This search asks which of 11 crystals of space group Pmm2 that contain palladium reaches a longitudinal speed of sound of 5.681 km/s, with a tolerance of 0.060 km/s. The calculations use MACE-MPA-0 in MACE and treat the candidates one by one.

The following table lists the candidates together with their mean atomic mass, which is already known.

| candidate | mean atomic mass (u) |
|---|---|
| Fe3Ni4Pd4Pt | 85 |
| CoNi6Pd | 65 |
| Fe2Ni4PdPt | 81 |
| Ti2AgPd | 78 |
| PdPtS2 | 91 |
| Co6NiPd | 65 |
| Mn2Ni6Pd3Pt | 81 |
| CuPd2Sn | 99 |
| Fe3CoNi5Pd3 | 70 |
| MnFe2Ni5Pd4 | 74 |
| FeCo2Pd3 | 82 |

For crystals of space group Pmm2 that contain palladium, earlier results suggest that a higher mean atomic mass usually goes together with a lower longitudinal speed of sound. This gives us a useful hint about which candidate to try next.

For Fe2Ni4PdPt, the first candidate, the result is 5.453 km/s. Since the result is too low, the next candidate should have a lower mean atomic mass. MnFe2Ni5Pd4, at 74 u, gives 5.467 km/s. To bring the value up toward the target, we pick a crystal with a lower mean atomic mass, namely Fe3CoNi5Pd3 with 70 u. It yields 5.702 km/s. With this result we have found the crystal we were after, and no further calculations are needed. In total, the search for 5.681 km/s took three runs.